### Screening films with (100) faces by ionisation energy

Which of 12 films with (100) faces has an ionisation energy of 6.26 eV, within 0.10 eV? The ionisation energy is calculated one candidate at a time with r2SCAN+D3(BJ)-ATM in the unnamed code. The following table gives the band gap of every candidate. The values come from earlier calculations.

```
candidate        crystal structure    film  band gap (eV)
GaInSb2(100)                Pmn2_1   8.9 Å           0.89
MgH2(100)                   rutile   6.7 Å           3.84
ScHfTaO6(100)               P4_2nm   9.6 Å           4.17
GaCuS2(100)                 Pmn2_1   7.5 Å           1.57
Ba2ZrO4(100)                I4/mmm   8.3 Å           3.23
Al2O3(100)                    C2/m   5.8 Å           5.20
Ag3AsS4(100)                Pmn2_1  15.5 Å           1.33
In2AgAsSe2(100)              I-4m2   4.3 Å           0.59
SrCl2(100)                    Pnnm   9.9 Å           5.76
BaZrO3(100)                 I4/mcm  11.9 Å           4.04
HfO2(100)                 P4_2/nmc  19.7 Å           4.29
Sr2ZrTiO6(100)                I4/m   5.6 Å           4.07
```

The choice is guided by earlier results for films with (100) faces. In these, the ionisation energy is mostly higher where the band gap is larger. First candidate: Ba2ZrO4(100). Result: 3.91 eV. The result falls short of the target. We move to SrCl2(100), with a larger band gap of 5.76 eV, and get 7.75 eV. The linear estimate for the band gap is about 4.78 eV. Al2O3(100) comes closest among the remaining candidates, at 5.20 eV. Result: 7.32 eV. Linear estimate: a band gap of about 3.82 eV. Nearest candidate left: MgH2(100), with 3.84 eV. Result: 6.23 eV. This meets the target of 6.26 eV. The search ends here.